**Finding the biaxial strain in the (001) plane that gives GaAlAs2 (P-4m2) a target density**

Question: at which biaxial strain in the (001) plane does the density of GaAlAs2 (P-4m2) come to 4.55 g/cm³, within 0.01 g/cm³? I answer it with PBEsol calculations in GPAW. I can only run the calculation at -2, -1, 0, +1 and +2 %.

The first run, at +2 %, gives 4.36 g/cm³. The value so far is too low. Since stretching a crystal usually lowers its density, I moved to 0 %, which gave 4.45 g/cm³. The last two points, joined by a straight line, put the target near -2.2 %. Closest available: -2 %. It gives 4.55 g/cm³. That meets the target: -2 %, with 4.55 g/cm³.

The table lists every run so far, in the order of execution.

| strain (%) | density (g/cm³) |
|---|---|
| 2 | 4.36 |
| 0 | 4.45 |
| -2 | 4.55 |